The 10 point defects in crystals that contain nitrogen are searched for a defect formation energy of 6.28 eV, within 0.20 eV, by calculating one candidate at a time with r2SCAN in the unnamed code.

For each candidate, the outward shift of the neighbours from earlier calculations is as follows.

| candidate | crystal structure | defect | mean outward shift of neighbours (Å) |
|---|---|---|---|
| Zr3HfCN3 | Pmmm | Hf-on-Zr antisite (site 1 of 2), cell of 32 atoms | -0.02 |
| ScAl3N4 | Pm-3m | N vacancy (next to 6 Al), cell of 31 atoms | 0.07 |
| TiNb3N4 | P-6m2 | Ti vacancy, cell of 31 atoms | 0.11 |
| NbMoN2 | P-6m2 | Nb vacancy, cell of 47 atoms | 0.08 |
| Ta3CN2 | R32 | C vacancy, cell of 23 atoms | 0.02 |
| Zr4BrN4Cl3 | – | Br-on-Cl antisite (site 2 of 2), sheet, cell of 36 atoms | 0.00 |
| Y2Sc3N5 | R-3m | Sc vacancy (site 2 of 2), cell of 39 atoms | 0.15 |
| Ba6NO3F2 | C2/m | O vacancy (site 1 of 2), cell of 35 atoms | 0.10 |
| ScInN2 | R-3m | N vacancy (next to 6 Sc), cell of 31 atoms | 0.07 |
| Zr5C3N2 | R-3m | Zr vacancy (site 2 of 3), cell of 39 atoms | 0.11 |

Earlier results for point defects in crystals that contain nitrogen show that a larger outward shift of the neighbours mostly goes with a higher defect formation energy. This guides the choice among the candidates.

The Hf-on-Zr antisite in Zr3HfCN3 comes first and gives -0.02 eV.

Since the value is too low, the search moves to a larger outward shift of the neighbours: the Nb vacancy in NbMoN2 (0.08 Å), giving 0.30 eV.

Too low. Next is the Sc vacancy in Y2Sc3N5, whose outward shift of the neighbours is larger at 0.15 Å, giving 10.57 eV.

The result is too high, so the O vacancy in Ba6NO3F2 follows, with a smaller outward shift of the neighbours of 0.10 Å. It yields 6.37 eV.

The target of 6.28 eV is met by the O vacancy in Ba6NO3F2, with 6.37 eV, after four runs.